The aim of this part of the work was to locate the pressure for which the mean nearest-neighbour distance of Hf4CN2 (Cmme) equals 2.2370 Å within a tolerance of 0.0010 Å. The calculations were carried out with PW91 in SIESTA. Since runs are possible only at 0, 2.5, 5 and 10 GPa, the answer is restricted to these values.

Starting at 0 GPa, we obtain 2.2500 Å.

It is known that pressure usually brings the atoms closer together. As the current result was too high, this pointed to 5 GPa as the next setting, and the run there gave 2.2370 Å. The result is thus within the tolerance, and the search concluded after two runs in total.